Using PET-MAD-S 1.6 in UPET 0.3.1, the density is calculated for candidates from 11 crystals of space group P4/nmm that contain silicon in turn until one lies within 0.300 g/cm³ of 5.504 g/cm³.

For each candidate, the mean atomic mass is available in advance:

| candidate | mean atomic mass (u) |
|---|---|
| ZrCuSi2 | 52.7 |
| HfSiS | 79.5 |
| RuSiGe | 67.3 |
| ZrSiS | 50.5 |
| Mg4SiGe | 33.0 |
| NaCdSi | 54.5 |
| ZrVSi | 56.8 |
| SrSiN2 | 35.9 |
| YPt2Si2 | 107.0 |
| WSiAs | 95.6 |
| MoSiAs | 66.3 |

In earlier results for crystals of space group P4/nmm that contain silicon, the mean atomic mass and the density mostly rise together: a higher mean atomic mass comes with a higher density. This is used to select candidates.

For the first candidate, NaCdSi, the density comes out as 3.915 g/cm³.

Below target. Next is RuSiGe, chosen for its higher mean atomic mass (67.3 u), with the result 7.384 g/cm³.

Joining the two most recent results by a straight line indicates a mean atomic mass of about 60.4 u. Among those left, ZrVSi (56.8 u) lies nearest and gives 5.761 g/cm³.

With this result the target of 5.504 g/cm³ is met, and the search stops after three runs.